Crystals that contain tellurium: picking a crystal with the desired density of states near the Fermi level

The task is to find, among 10 crystals that contain tellurium, one whose density of states near the Fermi level is 0.55 states/eV per atom within 0.01 states/eV per atom. The density of states near the Fermi level comes from LDA calculations in SIESTA 5.4.2, run for one candidate at a time. The volume per atom of each candidate is already known from earlier calculations:

| candidate | structure | volume per atom (Å³) |
|---|---|---|
| NiTe | NiAs type | 17.54 |
| IrTe2 | CdI2 type | 23.86 |
| Sn2Te | Cmcm | 34.74 |
| In2SnTe4 | R-3m | 29.92 |
| CoTe2 | CdI2 type | 21.54 |
| Cu2TeS | P4mm | 17.89 |
| HfPtTe4 | P2/m | 26.67 |
| TiTe2 | CdI2 type | 24.85 |
| In4Te3S3 | R3m | 25.31 |
| RhTe2 | CdI2 type | 23.49 |

Earlier results for crystals that contain tellurium show that those with a larger volume per atom mostly have a lower density of states near the Fermi level. That guides the choice of the next candidate.

First up is NiTe. Its density of states near the Fermi level comes out at 0.60 states/eV per atom.

To bring the value down, the next candidate has a larger volume per atom: Cu2TeS (17.89 Å³). The result is 0.58 states/eV per atom.

The last result lies above the target. Going to a larger volume per atom, the choice is CoTe2 with 21.54 Å³, giving 0.54 states/eV per atom.

With this result inside the tolerance, the search is complete after three runs.